The aim was to find the biaxial strain in the (001) plane for which the density of NiCu2 (I4/mmm) equals 8.84 g/cm³ within 0.01 g/cm³. All runs used PBE in VASP. Calculations are available only at the following settings: -0.8, 0, +0.8 and +1.6 %.

The search started at 0 % with a result of 8.91 g/cm³. It is known that stretching a crystal usually lowers its density. As the value so far was too high, the search moved to +1.6 %, where the result was 8.84 g/cm³. The result is within the tolerance, so no further runs were required.